I wanted to know at which biaxial strain in the (0001) plane the band gap of AlIn3O6 (R3) reaches 3.045 eV, within 0.020 eV. I answered this with calculations using LAK in VASP. For the structures I relied on a prior relaxation with LDA. The answer has to come from runs at -1.6, -0.8, 0, +0.8 and +1.6 %, as I cannot run at any other setting.

At 0 %, the first run gives 2.903 eV. This is below the target. To learn which way to go, I made a second run at -0.8 % and obtained 2.990 eV. The linear estimate from the last two runs is about -1.31 %. I used -1.6 %, the nearest setting available, and it gives 3.051 eV. This is within the tolerance, so I ended the search here.